The question is which of 12 crystals of space group Cm has a bulk modulus of 97.14 GPa, within 6.00 GPa. The bulk modulus is calculated for one candidate at a time with MACE-MPA-0 in MACE.

From earlier calculations, the volumes per atom of the candidates are as follows.

```
candidate    volume per atom (Å³)
MnCoPd2                      14.3
Pd3Rh3Bi5Sb                  22.0
TaMo2Si5Ge                   14.1
Co2Pt5IrSi8                  14.3
Al3InSbAs3                   26.2
Hf2Ta3NbC6                   11.6
Si3Ge2Sn3C4                  16.7
AlGa4InN6                    12.1
Zn3CuO4                      12.3
Si4Sn5C3                     19.9
ScAlGaIn3N6                  14.1
SiGe2C3                      12.1
```

Among crystals of space group Cm, a larger volume per atom has mostly gone with a lower bulk modulus in earlier results. The choice of candidates follows this trend.

First in line is ScAlGaIn3N6, whose bulk modulus is 123.73 GPa.

The value lies above the target, so the search turns to a larger volume per atom and takes Si3Ge2Sn3C4, at 16.7 Å³. This gives 98.88 GPa.

This crystal is the one the search was looking for, found after two runs.